### Search over the biaxial strain in the (10-10) plane for a desired minimum direct gap of Li2ICl (R-3m)

For Li2ICl (R-3m), the aim is a minimum direct gap of 3.25 eV within 0.01 eV. The biaxial strain in the (10-10) plane is varied, and each setting is calculated with PBE in FLEUR. Structural relaxation had been done separately, with LDA, prior to the calculations reported here. The calculations are restricted to the following settings: -3.6, -2.4, -1.2 and 0 %.

At -2.4 %, the starting point, the result is 3.32 eV.

The first value is too high. A run at -1.2 % is needed to establish the direction, and it gives 3.38 eV.

From a straight line through the latest two values, the target falls at roughly -3.8 %. Running the nearest setting, -3.6 %, gives 3.24 eV.

This is within the tolerance of the target, so the search ends here.